The task was to find the biaxial strain in the (0001) plane at which the density of states near the Fermi level of ReMoSe2S2 (P-6m2) reached 0.34 states/eV per atom, within 0.01 states/eV per atom. This was answered with calculations using PBE+D3(BJ) in VASP 6.6.1. Calculations were possible only at -1.6, -0.8, 0, +0.8 and +1.6 %, so the search was restricted to these settings.

The first run, at 0 %, gave 0.39 states/eV per atom. The value was above the target. Since a single run gave no direction, we tried +1.6 % next, which gave 0.47 states/eV per atom. From the last two runs, a linear estimate placed the target near −1.00 %. We used the closest available setting, −0.8 %, and obtained 0.34 states/eV per atom. This was within the tolerance, and the search ended there.

For reference, the runs described above are given below in the order in which they were performed.

\begin{tabular}{lr}
\hline
strain (\%) & DOS within 0.2 eV of the Fermi level (states/eV per atom) \\
\hline
0 & 0.39 \\
1.6 & 0.47 \\
-0.8 & 0.34 \\
\hline
\end{tabular}